Finding the thickness of a film with (11-20) faces at which ZnCdO2 (P3m1) has a desired ionisation energy

To establish the thickness of a film with (11-20) faces at which the ionisation energy of ZnCdO2 (P3m1) equaled 5.76 eV to within 0.01 eV, a series of PBEsol calculations was run in the unnamed plane-wave code. Only the settings 6.7, 10.1, 13.5 and 16.8 Å were available for the calculations.

The first run, at 6.7 Å, gave 5.86 eV. With the first result too high at an end of the available range, all remaining candidates lay on a single side. 13.5 Å was tried next and gave 5.70 eV. The target lay between the results at 6.7 Å and 13.5 Å, so the next run was made at 10.1 Å, between them. It gave 5.76 eV. With this value within the tolerance, the search ended.